At which share of As replaced by Sb does the bulk modulus of Ga4In2As5P (Pm) come to 45.9 GPa, within 0.8 GPa? We answer this with SevenNet-l3i5 calculations in SevenNet. The available settings are 20, 60, 80 and 100 %. No others can be used.

We start at 80 %. The result is 41.5 GPa.
The value is too low. With one run, the direction is unclear. We add a run at 100 %, with result 36.9 GPa.
Draw a straight line through the last two points. It meets the target near 61 %. At 60 %, the closest setting, we get 46.0 GPa.
This matches the target of 45.9 GPa within the tolerance. The search ends after three runs.

Below is the complete list of runs, in the order in which they were done.

| share replaced (%) | bulk modulus (GPa) |
|---|---|
| 80 | 41.5 |
| 100 | 36.9 |
| 60 | 46.0 |